**Searching over biaxial strain in the (110) plane for a target mean nearest-neighbour distance in InSb (zinc blende)**

For InSb (zinc blende) I wanted the biaxial strain in the (110) plane at which the mean nearest-neighbour distance reaches 2.8036 Å, within 0.0020 Å. I searched for it with PET-MAD-S 1.6 calculations in UPET 0.3.1. The settings are limited to -1.6, -0.8, 0, +0.8 and +1.6 %, so any run has to use one of them.

I began with a run at 0 % and got 2.8316 Å.
At this point the result was too high. It is known that stretching a crystal usually moves its atoms apart, and that told me which side to search on. The next setting was -1.6 %, with a result of 2.8047 Å.
Since this lies within the tolerance, no further runs were needed. The search took two runs in total.